Goal: find the pressure at which the Debye temperature of Al2Ru (Fddd) reaches 589 K, within 2 K. Calculations with PBEsol in Quantum ESPRESSO are used to answer this. Runs can be done at 0, 2, 4 and 8 GPa only.

Starting point 4 GPa yields 596 K. That is too high, and one run does not show which way to move, so a second run goes at 8 GPa. It gives 612 K. Drawing a straight line through the two latest results puts the target at about 2.2 GPa, so 2 GPa is used as the nearest available setting. Result: 588 K. Close enough to 589 K. Done after three runs.